Tuning the lattice parameter a of Cu2Te (antifluorite) through the pressure

The aim of this part of the work was to locate the pressure for which the lattice parameter a of Cu2Te (antifluorite) equals 6.043 Å within a tolerance of 0.010 Å. The calculations were carried out with PET-OMat-S in UPET 0.3.1. Since runs are possible only at 0, 3, 6 and 9 GPa, the answer is restricted to these values.

The search started from 6 GPa, which gives a value of 6.012 Å.

It is known that pressure usually shortens the lattice parameters. As the current result was too low, this pointed to 3 GPa as the next setting, and the run there gave 6.072 Å.

The search ended without a suitable setting. The results for the neighbouring settings 3 GPa and 6 GPa bracket the target of 6.043 Å, but neither lies within the tolerance. The closer of the two is 3 GPa, at 6.072 Å, and linear interpolation between them places the target at about 4.4 GPa.